The aim here is to find the pressure that gives Pd (fcc) a density of 12.234 g/cm³ within 0.030 g/cm³. All calculations were done with PBEsol in VASP. Only 0, 2.5, 5 and 7.5 GPa can be used as settings.

The first run, at 5 GPa, gives 12.452 g/cm³. At this point the result was too high. It is known that pressure raises the density, so the next run used 0 GPa and gave 12.171 g/cm³.

With the target between the values at 0 GPa and 5 GPa, I chose 2.5 GPa, which lies between these settings, and obtained 12.315 g/cm³. Since the target of 12.234 g/cm³ lies between the results of the adjacent settings 0 GPa and 2.5 GPa, and neither is within the tolerance, the search stops here without a match. I take 0 GPa as the closest setting (12.171 g/cm³). A linear estimate puts the target at about 1.1 GPa.